Goal: find the pressure at which the lattice parameter a of Cu3Ag3SnSb (Pmm2) reaches 4.35 Å, within 0.01 Å. Calculations with PBEsol in VASP. Runs are possible only at 0, 4, 8 and 16 GPa.

The starting run, at 0 GPa, yields 4.46 Å.

As pressure usually shortens the lattice parameters, a value that is too high calls for a step toward 4 GPa. That run gives 4.43 Å.

The last two runs put the target at about 14.7 GPa on a straight line. The closest setting, 16 GPa, gives 4.34 Å.

That meets the target of 4.35 Å within tolerance. Search closed after three runs.